## The minimum optical phonon frequency of crystals that contain indium: a search for a set value

Here we have 10 crystals that contain indium. We want one whose minimum optical phonon frequency is 134 cm⁻¹, give or take 4 cm⁻¹. The runs use PBEsol in the unnamed code, one candidate at a time. We already have the bulk modulus for all candidates from earlier calculations. They are listed below.

| candidate | structure | bulk modulus (GPa) |
|---|---|---|
| AlIn3O6 | R3 | 178 |
| Sc2AlIn2N5 | C2/m | 201 |
| Sc4InN5 | I4/m | 205 |
| InSbAsN | P3m1 | 72 |
| In2Au2Sn | P-3m1 | 70 |
| Ga2In3P5 | Imm2 | 73 |
| GaIn3Sb3P | Pmm2 | 50 |
| InAgSe2 | P3m1 | 51 |
| In2Ni | P4/mmm | 93 |
| ScGa2InO6 | P-3m1 | 191 |

Earlier results hold a useful hint for crystals that contain indium. Those with a higher bulk modulus tend to have a higher minimum optical phonon frequency. So the bulk modulus guides the search. We begin with In2Au2Sn and obtain 40 cm⁻¹. Too low. We need a higher bulk modulus, so we take Sc4InN5 (205 GPa). It gives 166 cm⁻¹. Linear estimate puts the bulk modulus at about 171 GPa, so AlIn3O6 (178 GPa) is next. It gives 132 cm⁻¹. It is within the tolerance, so the search ends with this crystal.